**Screening crystals that contain selenium for a target volume per atom**

The question was which of 10 crystals that contain selenium had a volume per atom of 24.00 Å³, within 0.50 Å³. The volume per atom was calculated for one candidate at a time with PBEsol in VASP 6.6.1.

The mean atomic mass was already known for each candidate and is listed below.

```
candidate,structure,mean atomic mass (u)
Zn6TeSe4S,P3m1,72.3
ZnBe3SeS3,R3m,33.4
MgPb4Te3Se2,I-4m2,139.4
Cd2SeO,R-3m,79.9
Sc2Ni2SnSe,R3m,67.5
In4TeSeO4,Cmmm,73.0
TiSn3Se2S6,Cm,62.9
Hg4TeSeS2,Amm2,134.1
Zn2CdSe3,Cmc2_1,80.0
Mg2SeS,P3m1,39.9
```

In earlier results for crystals that contain selenium, those with a higher mean atomic mass tended to have a larger volume per atom. Candidates were chosen with this in mind.

For the first candidate, Sc2Ni2SnSe, the result was 17.48 Å³.

A candidate with a higher mean atomic mass was needed because the result was too low. Zn2CdSe3, with 80.0 u, gave 24.23 Å³.

This was the crystal sought, and the search ended after two runs.